The question considered here is which pressure brings the lattice parameter b of VGaO4 (Cmmm) to 6.49 Å, to within 0.01 Å. It is answered by calculations in Quantum ESPRESSO with PBEsol. Runs were possible at 0, 5, 10 and 15 GPa only, and the discussion below is confined to these settings.

At 0 GPa, the initial calculation yields a value of 6.58 Å.

At 5 GPa, the calculation gives 6.49 Å. This setting was selected because the preceding value was too high and because pressure usually shortens the lattice parameters.

With this result, the target of 6.49 Å is met within the tolerance, and the search concludes after two runs.